The target is a band gap of 2.92 eV for Zr3TiO8 (C222), with a tolerance of 0.01 eV. We vary the biaxial strain in the (100) plane and compute each setting with PBEsol in VASP. The setup permits runs at -2.25, -1.5, -0.75 and 0 %. No intermediate or further settings enter the calculation.

The first run, at 0 %, gives 2.95 eV.

With the first setting at the edge of the range and its value too high, the search has only one direction to go. It proceeds to -0.75 %, which gives 2.92 eV.

With this result inside the tolerance around the target of 2.92 eV, the search concludes after two runs.